**Finding the biaxial strain in the (110) plane that gives PbTiO3 (P4mm) a chosen density**

For PbTiO3 (P4mm), the density depends on the biaxial strain in the (110) plane. The search seeks a density of 7.19 g/cm³, within 0.02 g/cm³. The calculations use MACE with MACE-MPA-0. Calculations are available only at -2, -1, 0, +1 and +2 %.

A first calculation at 0 % yields 6.97 g/cm³. So far the value was too low. The search moved to -2 % because stretching a crystal usually lowers its density. This run gave 7.20 g/cm³. The value is within the tolerance of the target, so the search stopped. Interpolating between the runs, exactly 7.19 g/cm³ corresponds to about -1.91 %.